Search among crystals that contain strontium for a target effective electron mass

Target: an effective electron mass of 0.400 mₑ, within 0.010 mₑ. Candidates: 9 crystals that contain strontium. Method: rev-vdW-DF2 in VASP 6.6.1, one candidate per run.

Known values of the minimum direct gap, from previous calculations, for all candidates:

| candidate | structure | minimum direct gap (eV) |
|---|---|---|
| Sr3SnI8 | P3m1 | 2.06 |
| SrSnS3 | R3m | 0.57 |
| SrPbAsI | R3m | 1.52 |
| SrPbSbI | R3m | 1.34 |
| Sr2MgS3 | P-3m1 | 3.05 |
| BaSrTi2O6 | P4/mmm | 1.83 |
| SrTiO3 | P4mm | 2.26 |
| SrGeCl4 | P4/nmm | 3.14 |
| SrGaSiH | P3m1 | 1.10 |

Previous results on crystals that contain strontium indicate that the effective electron mass is mostly larger when the minimum direct gap is larger. This trend directs the search. The search starts with SrSnS3, which gives 0.253 mₑ. The value is too low. The candidate SrPbAsI has a larger minimum direct gap, 1.52 eV, and its result is 0.367 mₑ. A straight line through the last two results puts the target at a minimum direct gap of about 1.80 eV. Of the remaining candidates, BaSrTi2O6 comes nearest (1.83 eV) and gives 0.577 mₑ. No match was found in this search. Based on the computed values and the rule used to pick candidates, the crystal sought should have its minimum direct gap between 1.52 eV and 1.83 eV. The untried candidates all lie outside this range. SrPbAsI came closest, with 0.367 mₑ.